### ZnGaTlO4 (R3m): density against strain along [11-20] under uniaxial stress

Aim: find the strain along [11-20] under uniaxial stress at which ZnGaTlO4 (R3m) has a density of 7.53 g/cm³ (tolerance 0.01 g/cm³). Method: PBE, run in the unnamed plane-wave code. We are restricted to -2, -1, 0, +1 and +2 %. Any other setting cannot be run.

First run at 0 %: 7.51 g/cm³.
As the value is too low and stretching a crystal usually lowers its density, the search moves to −1 %. This gives 7.53 g/cm³.
Inside the tolerance, so search finished. Total: two runs.